## Search over biaxial strain in the (001) plane for a target in-plane stress in GaCuSeS (Pmm2)

The aim is to find the biaxial strain in the (001) plane that brings the in-plane stress of GaCuSeS (Pmm2) to 1.68 GPa, within 0.20 GPa. We answer this with PBE in GPAW 26.7.0. The available settings are limited to -2, -1, +1 and +2 %.

At −2 %, the first calculation yields −1.82 GPa. We know that more stretching needs more tensile stress. As the present value is too low, the search continues with +1 % and obtains 0.82 GPa. The last two runs define a straight line that meets the target at about +2.0 %. We therefore calculate at +2 %, the nearest option, which gives 1.60 GPa. This satisfies the tolerance, and the search concludes.

The next table records the complete sequence of runs described in this section, in the order in which we made them.

```
strain (%)  in-plane stress (GPa)
−2                          −1.82
1                            0.82
2                            1.60
```